Searching crystals of two elements for a target minimum direct gap

The target is a minimum direct gap of 4.61 eV, within 0.30 eV, and the candidates are 9 crystals of two elements. Calculations with HSE03 in VASP are run for one candidate after another. The crystal structures used here were relaxed beforehand with LDA.

For all candidates, the mean atomic mass is available before the search begins. The values are as follows.

```
candidate         mean atomic mass (u)
HfO2 (I4_1/amd)                   70.2
LiF (rock salt)                   13.0
GeSe (rock salt)                  75.8
TiO2 (I4_1/amd)                   26.6
Cu2O (Pn-3m)                      47.7
HfO2 (fluorite)                   70.2
SiC (R-3m)                        20.0
PbSe (rock salt)                 143.1
NaF (rock salt)                   21.0
```

The choice of candidates is guided by earlier results for crystals of two elements: there, a higher mean atomic mass mostly comes with a smaller minimum direct gap.

1. Starting with GeSe, the calculated minimum direct gap is 0.18 eV.
2. The result is below the target. The search therefore moves to a crystal with a lower mean atomic mass, NaF (21.0 u), which gives 8.62 eV.
3. By a straight line through the two latest results, the target lies near a mean atomic mass of 47.0 u. So next is Cu2O, at 47.7 u: 1.96 eV.
4. From the last two points, a straight line predicts a mean atomic mass of roughly 37.1 u. The nearest remaining crystal is TiO2 (I4_1/amd), with 26.6 u. It yields 3.72 eV.

The search ends here without a match. Judging by the results so far and the rule that guided the search, the wanted crystal should have a mean atomic mass between 21.0 u and 26.6 u, yet none of the untried candidates falls in that range. The closest result came from TiO2 (I4_1/amd), at 3.72 eV.